The aim was to find the biaxial strain in the (0001) plane at which the minimum direct gap of Al5GaAs3P3 (P3m1) reached 2.08 eV, within 0.03 eV. Calculations with r2SCAN+rVV10 in VASP 6.6.1 were used. The calculations used structures relaxed beforehand with r2SCAN. Runs were possible only at -2, -1, 0, +1 and +2 %.

The search started at 0 %, which gave 1.96 eV. Since the result was too low and the direction was not yet known, a run at -2 % was added. It returned 2.21 eV. A straight line through the two latest runs gave about -1.0 % for the target, so the next run was at -1 %, the closest available. It gave 2.09 eV. That met the target of 2.08 eV within the tolerance, which closed the search.